Strain along [11-20] under uniaxial stress and the mean nearest-neighbour distance of MgSe (wurtzite)

The task is to find the strain along [11-20] under uniaxial stress that brings the mean nearest-neighbour distance of MgSe (wurtzite) to 2.5599 Å. A deviation of up to 0.0005 Å is accepted. We use r2SCAN in VASP. We can compute results at -2.25, -1.5, -0.75 and 0 %, and at no other setting.

First, a run at 0 %. It gives 2.5703 Å.

The value so far is too high. It is known that stretching a crystal usually moves its atoms apart. The next run therefore used −0.75 % and gave 2.5667 Å.

Drawing a straight line through the last two results gives about −2.17 %. The run at −2.25 %, the nearest setting, yields 2.5599 Å.

This is within the tolerance, and the search ends.

Each run is listed in the table below, in sequence.

| strain (%) | mean nearest-neighbour distance (Å) |
|---|---|
| 0 | 2.5703 |
| −0.75 | 2.5667 |
| −2.25 | 2.5599 |